Calculations with PBEsol in VASP 6.6.1 are used to find the pressure at which InBPN (P3m1) attains a lattice parameter c of 5.605 Å, to within 0.005 Å. Calculations are available only at the settings 0, 4, 8 and 12 GPa.

A first calculation at 0 GPa yields 5.677 Å. It is known that pressure usually shortens the lattice parameters. As the result so far is too high, the search moves to 8 GPa, where the value is 5.604 Å. The target of 5.605 Å is thereby met within the tolerance, and the search ends after two runs.